The task is to find, among 11 crystals that contain oxygen, one whose minimum direct gap is 1.682 eV to within 0.100 eV. Each candidate is calculated separately with PBEsol in VASP 6.6.1. From earlier calculations we know the formation energy of each candidate. These values are collected below.

```
candidate  structure  formation energy (eV/atom)
Sn2SeO3         R-3m                       -1.26
NbAlSn2O6       Amm2                       -2.22
LuYO3         P2_1/m                       -3.71
SrTiAl2O6      I-42m                       -2.94
HfTiO4          Pmmn                       -3.31
CuAsC2O6         R-3                       -1.05
KLaC2O6       Pmn2_1                       -2.24
La2ScAlO6      P-6m2                       -3.37
Y2Se2O          Pnma                       -2.55
CaTiMoO6        P312                       -2.73
In3BiO6           R3                       -1.54
```

In crystals that contain oxygen, as earlier results show, the minimum direct gap is mostly smaller where the formation energy is higher. This points to which candidate to take.

For the first candidate, HfTiO4, the calculation gives 2.247 eV. To bring the value down, we pick a crystal whose formation energy is higher: SrTiAl2O6, at -2.94 eV/atom. The result is 1.659 eV. The search is therefore complete after two runs, and this crystal is the answer.